Using G0W0@PBE in VASP, we looked for the shear strain between [110] and [001] at which the band gap of MgSe (rock salt) equals 2.72 eV to within 0.02 eV. Before these calculations, all structures were relaxed with PBEsol. Only the settings 0, +1.8, +3.6 and +5.4 % are available for runs, so the search is limited to these.

Starting from 0 %, the result is 2.90 eV. The first run used the setting at the very end of the range, and its result came out too high. That leaves only the settings on one side of it, so the next run used +1.8 %, which gave 2.81 eV. The linear estimate from the last two runs is about +3.6 %. The closest setting we can use is +3.6 %, which yields 2.71 eV. With that, the result sits within the tolerance of the target, and the search closes after three runs.